At what biaxial strain in the (001) plane does the in-plane stress of TiSnPb2O6 (Amm2) reach 2.09 GPa, within 0.20 GPa? Calculations with PBEsol in VASP 6.6.1 answer the question. The calculations could be run only at -1, -0.5, +0.5 and +1 %.

The search begins at -0.5 %, which gives -0.98 GPa.

The result is too low. Basic physics says that more stretching needs more tensile stress. This makes +0.5 % the sensible next setting. It returns 1.05 GPa.

Following a straight line through the last two points leads to about +1.01 %. The nearest setting on offer is +1 %, and it yields 2.16 GPa.

That is within the tolerance, so the search ends here.

Here are all the runs, in the order they were carried out.

```
strain (%)  in-plane stress (GPa)
-0.5                        -0.98
0.5                          1.05
1                            2.16
```